Candidates from 8 point defects in crystals that contain platinum are calculated one by one with LDA in the unnamed plane-wave code until one has a substitution energy of 0.82 eV within 0.07 eV.

Values of change in volume per atom for all candidates, taken from earlier calculations, are as follows.

| candidate | crystal structure | defect | change in volume (%) |
|---|---|---|---|
| NiPtSi2 | Pmn2_1 | Fe-doped, cell of 32 atoms | −0.293 |
| PdPtSi2 | Pmc2_1 | As-doped, cell of 32 atoms | 0.965 |
| PtSn2 | fluorite | Sb-doped, cell of 24 atoms | 0.328 |
| Pt2SiGe | Pmc2_1 | Ga-doped, cell of 32 atoms | −0.283 |
| Al4CuPt | R-3m | Cd-doped, cell of 24 atoms | 1.576 |
| FeNiPt2 | P4/mmm | Cu-doped, cell of 32 atoms | 0.251 |
| MnPt3 | Cu3Au type | Ga-doped, cell of 32 atoms | 0.153 |
| BaPtP | P2_13 | As-doped, cell of 48 atoms | 0.559 |

Among point defects in crystals that contain platinum, a larger change in volume per atom has mostly gone with a higher substitution energy in earlier results. The choice is guided by this.

1. The search begins with Ga-doped Pt2SiGe, with a substitution energy of −0.72 eV.
2. Being too low, the result calls for a larger change in volume per atom. As-doped BaPtP, with 0.559 %, gives 0.39 eV.
3. A straight line through the last two points gives a change in volume per atom of about 0.885 %. We take As-doped PdPtSi2, whose change in volume per atom of 0.965 % is nearest among those left, and obtain 0.99 eV.

Based on the results so far and the search rule, the wanted crystal should have a change in volume per atom between 0.559 % and 0.965 %, but none of the untried candidates falls in this range. The closest result was that of As-doped PdPtSi2, 0.99 eV.